**Screening crystals that contain silicon for a specified effective electron mass**

Among 9 crystals that contain silicon, we seek an effective electron mass of 0.215 mₑ, allowing a deviation of 0.020 mₑ. Calculations with PBEsol in VASP proceed one candidate at a time. The following table gives, for every candidate, the minimum direct gap known from earlier calculations.

| candidate | structure | minimum direct gap (eV) |
|---|---|---|
| Lu2HfSiO7 | Cm | 4.5 |
| NbCoSi | half-Heusler | 1.1 |
| InSiCN | P3m1 | 1.6 |
| Zr3Si3N8 | C2 | 1.5 |
| Hf3SiO8 | Immm | 2.7 |
| GaAuSiSe4 | I-4 | 1.1 |
| Si5GeN8 | F-43m | 3.5 |
| Si2SnCO8 | P3m1 | 2.7 |
| HfSiO4 | P-6m2 | 4.9 |

The choice of candidates draws on earlier results for crystals that contain silicon: within this group, a larger effective electron mass mostly accompanies a larger minimum direct gap. For GaAuSiSe4, our first candidate, the calculation yields 0.134 mₑ. This result is too low, so we turn to a crystal with a larger minimum direct gap: InSiCN, whose minimum direct gap is 1.6 eV. It gives 0.221 mₑ. The crystal therefore satisfies the condition, and the search stops here.